We search among 13 crystals that contain oxygen for a crystal with a density of 7.615 g/cm³, within 0.200 g/cm³. We calculate the density for one candidate at a time with MACE-MPA-0 in MACE 0.3.16.

The table below lists the mean atomic mass, which we know in advance for all candidates.

```
candidate         mean atomic mass (u)
SrPdO2 (P4/mmm)                     57
CoNi2TeO6 (R3)                      40
BaEu3O4 (Pm-3m)                     82
Mg4HfSnO8 (C2/m)                    37
Ce2O3 (P-3m1)                       66
Ti3GeO8 (R3m)                       29
Na2TaNbO6 (Cm)                      42
Sr4CuAgO8 (C2/m)                    46
Ba2SrTi3O9 (Pm)                     43
Li4S3O (P3m1)                       17
TiNiO3 (R-3)                        31
ZnCdCu2O4 (Pmm2)                    46
ZnGeO3 (Ibam)                       37
```

In earlier results for crystals that contain oxygen, crystals with a higher mean atomic mass mostly show a higher density. The search relies on this trend.

The search begins with Ti3GeO8, which yields 1.988 g/cm³. The result lies below the target, which points to BaEu3O4 with its higher mean atomic mass of 82 u. It yields 7.544 g/cm³. The value matches the target of 7.615 g/cm³ within the tolerance, so this crystal ends the search after two runs.